A screen of crystals of space group I4/m for a chosen density

Which of 13 crystals of space group I4/m has a density of 6.74 g/cm³, within 0.40 g/cm³? We calculate the density one candidate at a time with PBEsol in GPAW.

Here are the candidates together with their known mean atomic mass.

| candidate | mean atomic mass (u) |
|---|---|
| Sr2CuSO6 | 36.7 |
| Ba2CuMoSe6 | 90.8 |
| Sr2CuWO6 | 51.9 |
| AlPt4 | 161.5 |
| Sr2TiRuO6 | 42.0 |
| Ta4N5 | 88.2 |
| Ti5Te4 | 83.3 |
| Sr2TiSnO6 | 43.8 |
| Al4Ag | 43.2 |
| AlNi4 | 52.4 |
| Ba2WPbO6 | 76.2 |
| Li4SnH4 | 16.7 |
| Ba2CdTeS6 | 70.7 |

Earlier results give us a hint for crystals of space group I4/m. Those whose mean atomic mass is higher mostly have a density that is higher, so we pick candidates with that in mind.

We start with Li4SnH4, whose density comes out as 2.65 g/cm³. Since the result is below the target, we pick a crystal with a higher mean atomic mass, namely AlNi4 (52.4 u). It gives 8.02 g/cm³. A straight line through the last two results puts the target at a mean atomic mass of about 43.9 u. Of the crystals left, Sr2TiSnO6 comes nearest, at 43.8 u, and gives 5.82 g/cm³. With the result below the target, the next choice is Sr2CuWO6, which has a higher mean atomic mass of 51.9 u. Its result is 7.00 g/cm³. That lies close enough to 6.74 g/cm³, so this is the crystal the search was meant to find.